**The minimum direct gap of crystals of space group R-3: selecting a candidate with a desired value**

The aim here is to identify, among 10 crystals of space group R-3, a crystal whose minimum direct gap equals 3.90 eV within 0.10 eV. Candidates are calculated one after another with optB88-vdW in CP2K 2026.2. The mean atomic mass of each candidate, already known, is listed in the following table.

```
candidate  mean atomic mass (u)
LiNbO3                       30
MoTe3O12                     42
ZnGeO3                       37
ZrHf2S6                      71
Sr2TaBiO6                    66
HfSnO3                       69
TiZnF6                       28
TiZnO3                       32
CaSnB2O6                     28
ZnSnO3                       46
```

The choice is guided by a trend in earlier results for crystals of space group R-3: those with a higher mean atomic mass mostly show a smaller minimum direct gap.

The first calculation, for ZnSnO3, gives a minimum direct gap of 1.33 eV. Since the value falls short of the target, the next candidate should have a lower mean atomic mass. The choice falls on TiZnF6 (28 u), which gives 4.18 eV. Drawing a straight line through the two most recent results, the target corresponds to a mean atomic mass of approximately 30 u. The closest remaining candidate is LiNbO3, at 30 u, which gives 3.84 eV. Accordingly, this is the crystal that was looked for, and no further candidates need be examined.